Which of 10 crystals that contain tin has an effective electron mass of 0.361 mₑ, within 0.020 mₑ? Each candidate is calculated in turn. The calculations use LDA in VASP 6.6.1. All structures had first been relaxed with r2SCAN. Earlier calculations supply the minimum direct gap. The table gives it for every candidate.

| candidate | structure | minimum direct gap (eV) |
|---|---|---|
| ZnGa2SnN4 | I-42m | 0.747 |
| Zn2SiSnO6 | R3 | 2.185 |
| Si7SnC8 | Pm | 1.553 |
| Si2SnO6 | C222 | 3.226 |
| Cd2SiSnP4 | I-4 | 0.991 |
| WSnO5 | I4mm | 2.259 |
| Si3Sn3N8 | R3 | 1.505 |
| SnSiO4 | P6_3mc | 2.962 |
| HfSi2SnO8 | Imm2 | 2.920 |
| Si3SnO8 | C2/m | 3.435 |

Earlier results cover crystals that contain tin. In them, a larger effective electron mass usually accompanies a larger minimum direct gap. That trend guides which candidate comes next.

First candidate: Si3Sn3N8. The calculation gives 0.240 mₑ. Too low. The next pick is Si7SnC8, whose minimum direct gap is larger, at 1.553 eV. The result is 0.358 mₑ. This crystal is the one sought. The search ends.